The band gap of RbKIBr (P4/mmm) as a function of biaxial strain in the (001) plane

We search for the biaxial strain in the (001) plane that brings the band gap of RbKIBr (P4/mmm) to 5.666 eV within 0.007 eV, using PBE0 in PySCF. The structures come from a prior relaxation with PBE. Runs are available at 0, +1.2, +2.4 and +3.6 % and at no other setting.

Our first run uses +3.6 % and returns 5.573 eV.

Because the first run sits at an extreme setting and falls short of the target, every remaining candidate lies on one side of it. The next run uses +2.4 % and yields 5.622 eV.

A straight line through the two latest points meets the target near +1.3 %. At +1.2 %, the closest available setting, we obtain 5.669 eV.

This falls inside the tolerance, and no further run is needed.